Searching among crystals that contain lithium for a set value of Young's modulus

The question is which of 10 crystals that contain lithium has a Young's modulus of 86.88 GPa, within 5.00 GPa. The Young's modulus is calculated one candidate at a time with PET-OMat-S in UPET 0.3.1.

Earlier calculations give the mean nearest-neighbour distance for every candidate. The following table lists them.

```
candidate              mean nearest-neighbour distance (Å)
Li2MnFeO4 (P2)                                        2.01
Li2InPt (F-43m)                                       2.76
Li2NbBiO6 (R3)                                        1.99
LiHgAs (half-Heusler)                                 2.77
Li2VSe2 (I222)                                        2.52
LiCuS (P4_2/mmc)                                      2.41
Li6ZnGa2 (C2/m)                                       2.61
SrLiGaP2 (I-4m2)                                      2.63
Li2FeTe2 (P-4m2)                                      2.73
CaLiAlAs2 (Pmmm)                                      2.68
```

Earlier results indicate a rule for crystals that contain lithium. Those with a larger mean nearest-neighbour distance mostly show a lower Young's modulus. The search relies on this rule.

We start with CaLiAlAs2. The calculation gives 32.99 GPa. Too low, so we move to a smaller mean nearest-neighbour distance. The candidate is LiCuS, at 2.41 Å. The calculation yields 85.01 GPa. This is the crystal that was looked for. No further candidates need to be checked.